Among 12 crystals that contain tantalum, I wanted one with a shear modulus of 155.1 GPa, to within 4.0 GPa. The shear modulus was calculated with PET-OMAD-S in UPET for one candidate at a time. For each candidate, the formation energy from earlier calculations is as follows.

```
candidate     structure  formation energy (eV/atom)
TaNbWC3            I4mm                       -0.37
Ta3P2C              R32                       -0.63
TaNb2CN2             Pm                       -0.96
TaNbSi2            Amm2                       -0.40
Ti3TaGe2           I4mm                       -0.59
TiTaAlW           F-43m                       -0.09
Ta4NbC5          I4/mmm                       -0.68
Ta2Nb2V3N7         C2/m                       -1.17
Ta2SiGe3             C2                       -0.36
Ti2Ta2NbSi5         R3m                       -0.31
TiTa2W             C2/c                        0.01
TaRu3        Cu3Au type                       -0.20
```

Among crystals that contain tantalum, a higher formation energy has mostly gone with a lower shear modulus in earlier results, so I let that guide which candidate to try. I began with Ta3P2C and got 116.8 GPa. To bring the value up I chose TaNb2CN2, with a lower formation energy (-0.96 eV/atom). It gives 153.3 GPa. This crystal is the match, and the search is finished after two runs.